Matching a required band gap within a set of crystals that contain silicon

This record covers a search among 14 crystals that contain silicon for a band gap of 3.477 eV within 0.200 eV. The band gap of each candidate was calculated individually, using HSE06 in VASP 6.6.1. The crystal structures had been relaxed with PBE beforehand. For all candidates, the mean atomic mass was available beforehand, as listed below.

| candidate | mean atomic mass (u) |
|---|---|
| YScSiGeO7 (P1) | 31.5 |
| Si2SnC (Pmn2_1) | 46.7 |
| Mg2SiO4 (P-3m1) | 20.1 |
| HfSiO4 (Cmmm) | 45.1 |
| Hf4TiSiGeSnO16 (Pmmm) | 51.6 |
| Si5Ge6Sn (P3m1) | 57.9 |
| LaTaSi2O8 (I-4m2) | 42.0 |
| OsSi (P2_13) | 109.2 |
| Hf2SiN4 (I-42d) | 63.0 |
| Cu2HgSiS4 (I-4) | 60.5 |
| Si5Ge8Sn3 (Cm) | 67.3 |
| Na4SiO4 (P-1) | 20.4 |
| SnSiO4 (C222_1) | 35.1 |
| ZnSiN2 (P-6m2) | 30.4 |

The candidates were ordered using a trend found in earlier results for crystals that contain silicon: those with a higher mean atomic mass mostly had a smaller band gap.

The initial candidate, YScSiGeO7, yielded a band gap of 6.273 eV. To bring the value down, a higher mean atomic mass was needed. Hf2SiN4, at 63.0 u, was calculated and returned 2.662 eV. A straight-line estimate through the two latest results pointed to a mean atomic mass near 55.9 u. Among the candidates left, Si5Ge6Sn (57.9 u) was closest. Its result was 0.326 eV. For Si5Ge6Sn, the value went the wrong way despite the mean atomic mass. Other factors evidently played a part, and the search went on. With the result too low, the search moved to a lower mean atomic mass: SnSiO4 (35.1 u), which gave 4.746 eV. By linear estimate, the target corresponded to a mean atomic mass of about 41.6 u. LaTaSi2O8 was the closest remaining match at 42.0 u and gave 4.515 eV. Since the value exceeded the target, Hf4TiSiGeSnO16 was chosen for its higher mean atomic mass of 51.6 u. The result was 3.332 eV. This crystal matched the requirement, and the search ended after six runs.